At which pressure does the lattice parameter c of HgPbTe2 (R-3m) reach 21.2100 Å, within 0.0300 Å? This is determined by calculations with vdW-DF-cx in SIESTA. No settings other than 0, 1, 2 and 3 GPa were considered in the calculations.

The value obtained in the first run, at 2 GPa, is 21.2781 Å.

The next run used 3 GPa, which gave 21.1439 Å. This setting was chosen on the side indicated by physics, since pressure usually shortens the lattice parameters and the preceding value was too high. No setting met the tolerance. The target 21.2100 Å lies between the results for the neighbouring settings 2 GPa and 3 GPa, but neither result falls within the tolerance. The closest result, 21.1439 Å, was obtained with 3 GPa. A linear interpolation between the two results reaches the target at about 2.5 GPa.